### Selecting from films with (11-20) faces by ionisation energy

The aim is to find, among 10 films with (11-20) faces, one with an ionisation energy of 4.50 eV (tolerance 0.08 eV). Candidates are calculated one by one using PBEsol in GPAW 26.7.0. The table below lists the band gap of each candidate, taken from earlier calculations.

| candidate | crystal structure | film | band gap (eV) |
|---|---|---|---|
| Mg5Si5Sb2As8(11-20) | – | 10 Å, Sb at the surface | 0.31 |
| AlBiO3(11-20) | R3c | 8.0 Å | 2.09 |
| GeSn2Te2Se(11-20) | P3m1 | 4.3 Å | 0.79 |
| Cs2PtC2(11-20) | P-3m1 | 11.2 Å | 0.97 |
| HgCdTe2(11-20) | P3m1 | 11.5 Å | 0.99 |
| B4PN3(11-20) | P3m1 | 6.7 Å | 0.88 |
| CaLi4MgSi2(11-20) | R3m | 11.2 Å | 0.20 |
| Tl2BrCl(11-20) | R-3m | 6.8 Å | 1.70 |
| Mg3HgTe2S2(11-20) | P3m1 | 4.3 Å | 2.63 |
| GaInAs2(11-20) | R3m | 8.3 Å | 1.03 |

The choice was guided by earlier results for films with (11-20) faces: where the band gap is larger, the ionisation energy is mostly higher as well.

A first calculation for Mg3HgTe2S2(11-20) returns 5.90 eV. To bring the value down, a candidate with a smaller band gap is needed. Tl2BrCl(11-20), whose band gap is 1.70 eV, gives 5.20 eV. Taking the last two results as points on a straight line places the target at a band gap near 0.77 eV. With 0.79 eV, GeSn2Te2Se(11-20) is the nearest remaining candidate. It gives 4.67 eV. Draw a straight line through the last two results. It reaches the target near a band gap of 0.50 eV. The closest remaining candidate is Mg5Si5Sb2As8(11-20) (0.31 eV), and it gives 4.64 eV. Too high. Moving to a smaller band gap, the search takes CaLi4MgSi2(11-20), at 0.20 eV, which returns 3.63 eV. The search ended without a match. On the results gathered and the rule that guided the search, the wanted crystal should have a band gap between 0.20 eV and 0.31 eV, but none of the untried candidates falls in that range. The closest result was that of Mg5Si5Sb2As8(11-20), at 4.64 eV.